**How the biaxial strain in the (010) plane controls the density of GePb4C3 (Amm2)**

The question here is at which biaxial strain in the (010) plane the density of GePb4C3 (Amm2) reaches 9.359 g/cm³, within 0.020 g/cm³, and we answer it with PBEsol calculations in GPAW 26.7.0. Now, runs can be done at -3, -2, -1 and 0 %, but not at any other setting.

First we try 0 %. That gives 9.091 g/cm³. What we have so far is too low. Physics helps here: stretching a crystal usually lowers its density. Following that, the next setting is -2 %, and it gives 9.303 g/cm³. We're heading in the right direction, just not far enough yet. Going on to -3 % gives 9.395 g/cm³. Here the search ends without a setting that works. The target of 9.359 g/cm³ lies between the results for -3 % and -2 %, which are neighbours among the available settings, but neither result is within the tolerance. The closer of the two is -3 %, with 9.395 g/cm³, and a straight line between the two results would reach the target at about -2.6 %.